The question addressed here is what pressure gives Bi2S2O (P4/nmm) a lattice parameter a of 3.861 Å, within 0.005 Å. It is answered by a sequence of CHGNet 0.3.0+D3(BJ) calculations in the chgnet package. Calculations are available only at the following settings: 0, 2, 4 and 8 GPa.

The first run, at 2 GPa, gives 3.932 Å. So far the result is too high. It is known that pressure usually shortens the lattice parameters. The search therefore moves to 4 GPa, which yields 3.908 Å. A straight line through the last two runs reaches the target at about 7.9 GPa. The nearest available setting is 8 GPa, which gives 3.862 Å. This lies within the tolerance around the target of 3.861 Å, and the search ends after three runs.